The density of TiCo2Mo2Si3 (Cmcm) is to be brought to 7.222 g/cm³, within 0.009 g/cm³, by choosing the pressure. Each run is an r2SCAN+rVV10 calculation in the unnamed code. The available settings are 0, 2, 4 and 6 GPa. Runs cannot be performed anywhere else.

At 0 GPa the result is 7.107 g/cm³. The current result is too low. Given that pressure raises the density, 2 GPa is the sensible next choice, and it yields 7.167 g/cm³.

A straight line through the two latest results meets the target near 3.8 GPa, so the next run is at 4 GPa: 7.226 g/cm³. That lies within the tolerance, and the search is complete after three runs.